# Search over share of Ga replaced by In for a chosen volume per atom of GaAlN2 (P3m1)

The volume per atom of GaAlN2 (P3m1) was to be brought to 12.25 Å³, within 0.10 Å³, by choosing the share of Ga replaced by In. Each run used r2SCAN in the unnamed plane-wave code. Runs were possible only at 0, 33.3, 66.7 and 100 %.

Run 1 was made at 100 % and gave 12.92 Å³.
An initial value above the target, obtained at the limit of the range, left settings on only one side to try. Next was 33.3 %: 11.51 Å³.
From a straight line through the last two points, the target lay at about 68 %. A run at the nearest available setting, 66.7 %, returned 12.20 Å³.
The result fell inside the tolerance, so no further runs were made. The search took three runs.